### Locating the wanted effective electron mass among crystals that contain hafnium

Which of 13 crystals that contain hafnium has an effective electron mass of 0.166 mₑ, within 0.030 mₑ? Candidates are calculated one at a time with PBE+U in SIESTA. The table lists the minimum direct gap for each candidate, taken from earlier calculations.

| candidate | structure | minimum direct gap (eV) |
|---|---|---|
| HfTiPb2O6 | P4mm | 2.697 |
| HfTiPb2O6 | R3m | 2.716 |
| SrCaHf2O6 | P4/mmm | 3.995 |
| HfSi2SnO8 | Immm | 1.906 |
| BaSrHf2O6 | Cmmm | 3.759 |
| ZrHf2TiSe8 | P-42m | 0.417 |
| BaHf2PbO6 | Pmm2 | 3.476 |
| Zr2HfPb3O9 | Amm2 | 2.780 |
| Ba3HfTi2O9 | P4/mmm | 2.220 |
| HfGeO4 | Cmmm | 1.210 |
| HfTiO4 | Pmc2_1 | 3.192 |
| SrCaHf2O6 | Imm2 | 4.101 |
| HfTiPb2O6 | Fm-3m | 2.530 |

Among crystals that contain hafnium, earlier results show that a larger minimum direct gap mostly goes with a larger effective electron mass. This guides the choice of candidates. SrCaHf2O6 (P4/mmm) comes first and gives 0.492 mₑ. The result lies above the target, so the search moves to a smaller minimum direct gap. HfTiO4, at 3.192 eV, gives 1.661 mₑ. The step to HfTiO4 led away from the target, which shows that minimum direct gap is only a rough guide. The search proceeds. To lower the result, ZrHf2TiSe8 is tried, with a smaller minimum direct gap of 0.417 eV. It gives 0.166 mₑ. The crystal therefore meets the target 0.166 mₑ, which completes the search.